Search over the strain along [001] under uniaxial stress for Pb4Se3S (P4/mmm), target band gap 0.30 eV, tolerance 0.01 eV. Method PBE, program GPAW 26.7.0. Only the following settings are open for runs: -4.5, -3, -1.5 and 0 %.

The first calculation, at 0 %, yields 0.34 eV. The starting setting was the end of the available range, and its value was too high. The search can move in one direction only. Next: −1.5 %, giving 0.30 eV. That meets the target 0.30 eV within tolerance. Search stopped after two runs.